Our target is a volume per atom of 9.330 Å³ for ScAl3N4 (Pm-3m), within 0.009 Å³, and the setting to vary is the strain along [110] under uniaxial stress. Each run is a PET-MAD-S 1.6 calculation in UPET. The calculations can only be run at a fixed set of settings, however: 0, +1, +2 and +3 %.

A first calculation at 0 % comes out at 9.141 Å³.

Because stretching a crystal usually gives it more volume, a value that is too low points towards +2 %. Running that setting yields 9.267 Å³.

If the last two results are joined by a straight line, the target lies at about +3.0 %. The nearest setting available, +3 %, gives 9.331 Å³.

Close enough to the target of 9.330 Å³, that result ends the search.